For TiTaCo6 (P4/mmm), runs with WC in FLEUR MaX-R8.1 search for the biaxial strain in the (100) plane that brings the maximum atomic spin moment to 1.09 μB, within 0.01 μB. All crystal structures had been relaxed with PBE before these calculations. Runs are possible only at 0, +1.5, +3 and +4.5 %.

A first calculation at 0 % returns 1.03 μB. A first run at the outermost setting fell short, giving a value that was too low. Settings on the opposite side are all that remain. At +3 %, the result is 1.09 μB. This falls within the tolerance, so the search for 1.09 μB ends with two runs.